### Screening crystals that contain cadmium for a target minimum direct gap

The target is a minimum direct gap of 3.06 eV, within 0.20 eV, among 9 crystals that contain cadmium. The minimum direct gap is obtained for one candidate at a time from SCAN0 calculations in VASP. Prior to these calculations, all structures were relaxed with r2SCAN. The table below lists the candidates together with their mean atomic masses, which are already known.

```
candidate        structure  mean atomic mass (u)
Zn2CdO3               P3m1                  48.5
CdCu2SnSe4             I-4                  84.3
CdCu4HgSn2Te8         Amm2                 114.1
Zn2CdSe3              P3m1                  80.0
MgCd3O4               Pmmm                  53.2
La2CdSiO6              R-3                  51.4
CdS            zinc blende                  72.2
CdTiO3                 R3c                  41.7
Zn2CdTe3              P3m1                 104.3
```

In earlier results for crystals that contain cadmium, the mean atomic mass and the minimum direct gap mostly move in opposite directions: a higher mean atomic mass goes with a smaller minimum direct gap. This is used to select candidates.

The first candidate is CdTiO3, whose minimum direct gap comes out as 5.17 eV. This is too high, so a crystal with a higher mean atomic mass is taken next: CdS, whose mean atomic mass is 72.2 u. It gives 2.98 eV. This identifies the crystal sought, after two runs.